The question here is which share of O replaced by N sets the lattice parameter c of CuO (P4_2/mmc) to 5.142 Å, within 0.003 Å, and we answer it with PET-MAD-S 1.6 calculations in UPET 0.3.1. Only the settings 0, 6.25, 12.5 and 25 % are open to calculation.

A first calculation at 12.5 % gives 5.118 Å. This lies below the target, and a single run does not show which way to go, so we make a second run at 0 %, which gives 5.153 Å.

A linear estimate from the last two runs places the target near 3.9 %. We run at 6.25 %, the closest setting available, and obtain 5.136 Å. Neither 0 % nor 6.25 % gives a result within the tolerance, although the target of 5.142 Å lies between them and no setting exists in between. The nearest result belongs to 6.25 %, with 5.136 Å, and a straight line through both results meets the target at approximately 4.0 %.